Searching among sheets that contain silicon for a crystal with a chosen minimum direct gap

Which of 8 sheets that contain silicon has a minimum direct gap of 1.698 eV, to within 0.030 eV? The minimum direct gap is calculated for one candidate after another with PBE in VASP 6.6.1. Listed here is mean nearest-neighbour distance for the candidates, as found in earlier calculations.

```json
[
  {"candidate": "BeSiSeC", "mean nearest-neighbour distance (Å)": 1.949},
  {"candidate": "Si4Sn2As3P3", "mean nearest-neighbour distance (Å)": 2.378},
  {"candidate": "Si4Pb2As3P3", "mean nearest-neighbour distance (Å)": 2.390},
  {"candidate": "Mg2SiSe6S", "mean nearest-neighbour distance (Å)": 2.407},
  {"candidate": "Si4Ge2As3P3", "mean nearest-neighbour distance (Å)": 2.343},
  {"candidate": "Hg6Si2O7", "mean nearest-neighbour distance (Å)": 1.833},
  {"candidate": "Si2Pb2TeSe3S4", "mean nearest-neighbour distance (Å)": 2.390},
  {"candidate": "SiPS3", "mean nearest-neighbour distance (Å)": 2.127}
]
```

Guiding the choice is a rule from earlier results for sheets that contain silicon: as mean nearest-neighbour distance rises, minimum direct gap mostly falls.

The search begins with BeSiSeC, which gives 1.879 eV.

Since the result is too high, SiPS3 is chosen next for its larger mean nearest-neighbour distance of 2.127 Å, and it gives 1.717 eV.

Here the result is within the tolerance around the target 1.698 eV, so this is the crystal sought.